Calculations with rVV10 in Quantum ESPRESSO 7.5 were made, one candidate at a time, to find which of 9 crystals that contain bismuth reached a band gap of 0.255 eV, within 0.007 eV. Before these calculations, the structures had been relaxed using rev-vdW-DF2.

The mean atomic mass of each candidate was already known and is listed in the following table.

```
candidate           mean atomic mass (u)
Ge2BiAsTe5 (P3m1)                    119
GeBi2Sb2Te7 (P3m1)                   136
SnBiSbTe4 (R3m)                      137
Ge2BiSbSe5 (P3m1)                     97
GeBiSbTe4 (R3m)                      131
SiPbBiSb (R3m)                       142
PbBi2Se4 (R-3m)                      134
Ge2BiSbS5 (P3m1)                      71
Ge2BiSbTe5 (P3m1)                    124
```

In selecting candidates, I relied on the trend found earlier for crystals that contain bismuth: those with a higher mean atomic mass mostly showed a smaller band gap. The calculation for GeBiSbTe4, the first candidate, gave 0.301 eV. Since the result was too high, the next candidate was chosen with a higher mean atomic mass. This was SnBiSbTe4 (137 u), which gave 0.199 eV. The last two results, joined by a straight line, pointed to a mean atomic mass of about 134 u. The nearest remaining candidate, PbBi2Se4 with 134 u, gave 0.261 eV. With this result the crystal being looked for had been found, after three runs.